**A search among crystals that contain silver for a target density**

Among 14 crystals that contain silver, one with a density of 14.706 g/cm³ within 0.400 g/cm³ is sought. Candidates are calculated one after the other with PBEsol using the unnamed code. Each candidate is listed below together with its mean atomic mass, which is already known.

```json
[
  {"candidate": "Nb4Ag2O11", "structure": "C2/m", "mean atomic mass (u)": 44.90},
  {"candidate": "MgAg2GeTe4", "structure": "I-42m", "mean atomic mass (u)": 102.88},
  {"candidate": "Ag3Au", "structure": "Cu3Au type", "mean atomic mass (u)": 130.15},
  {"candidate": "Ca6InAg", "structure": "P-6m2", "mean atomic mass (u)": 57.89},
  {"candidate": "NaAgCl2", "structure": "Pmmm", "mean atomic mass (u)": 50.44},
  {"candidate": "Ni4CuAgSb2", "structure": "Pm", "mean atomic mass (u)": 81.21},
  {"candidate": "AgPt5", "structure": "P4/mmm", "mean atomic mass (u)": 180.54},
  {"candidate": "ZnAg2SiSe2S2", "structure": "C2", "mean atomic mass (u)": 66.41},
  {"candidate": "InAgPBr", "structure": "P2/m", "mean atomic mass (u)": 83.39},
  {"candidate": "Al7Ag", "structure": "Cmmm", "mean atomic mass (u)": 37.09},
  {"candidate": "Ag8S3O", "structure": "F-43m", "mean atomic mass (u)": 81.26},
  {"candidate": "Ag4Ru", "structure": "I4/m", "mean atomic mass (u)": 106.51},
  {"candidate": "ZnAg2SiS4", "structure": "Pmn2_1", "mean atomic mass (u)": 54.68},
  {"candidate": "CoCuAgMo", "structure": "F-43m", "mean atomic mass (u)": 81.57}
]
```

In selecting candidates, use is made of the observation, based on earlier results for crystals that contain silver, that a higher mean atomic mass is mostly associated with a higher density. For Al7Ag, the first crystal considered, the density comes out as 3.783 g/cm³. The result is below the target, which points to a crystal with a higher mean atomic mass. For Ag3Au, with a mean atomic mass of 130.15 u, the value obtained is 12.951 g/cm³. To raise the result, a candidate with a higher mean atomic mass is selected, namely AgPt5 (180.54 u). It yields 19.646 g/cm³. After three runs, the search ends without a match. The results so far, read together with the rule that guided the search, place the wanted crystal at a mean atomic mass between 130.15 u and 180.54 u. However, none of the remaining candidates falls within this interval. The closest result was that of Ag3Au, at 12.951 g/cm³, against a target of 14.706 g/cm³.